Search over the strain along [010] under uniaxial stress for a desired mean nearest-neighbour distance of MnFePt2 (Pmmm)

The target is a mean nearest-neighbour distance of 2.7044 Å for MnFePt2 (Pmmm), to within 0.0010 Å. Runs with PBE in Quantum ESPRESSO at different values of the strain along [010] under uniaxial stress are used to locate it. The available settings for this search are -1.6, -0.8, 0, +0.8 and +1.6 %, so the answer has to be taken from these alone.

We begin at 0 %, which yields 2.6917 Å.

Because stretching a crystal usually moves its atoms apart, a result that is too low tells us which side of the range to try next. We therefore choose +1.6 % and obtain 2.7041 Å. The result is close enough to the target of 2.7044 Å, and the search stops after two runs.